### Search over biaxial strain in its plane for a target minimum direct gap of Mo3Se2S4 (single layer)

Calculations with HSE06@PBE in GPAW 26.7.0 are used to find the biaxial strain in its plane at which the minimum direct gap of Mo3Se2S4 (single layer) comes to 2.251 eV, within 0.010 eV. Prior to these calculations, all structures were relaxed with LDA. The choice of setting is confined to -1, -0.5, 0, +0.5 and +1 %, as runs cannot be performed anywhere else.

A first run was made at 0 %, giving 2.357 eV. A second run at -1 % was needed, because the value was too high and one run alone gives no direction. It yielded 2.485 eV. A linear estimate from the last two runs places the target near +0.83 %. The closest available setting is +1 %, where 2.248 eV was obtained. The value is accepted, since it falls within the tolerance of the target. The search ends after three runs.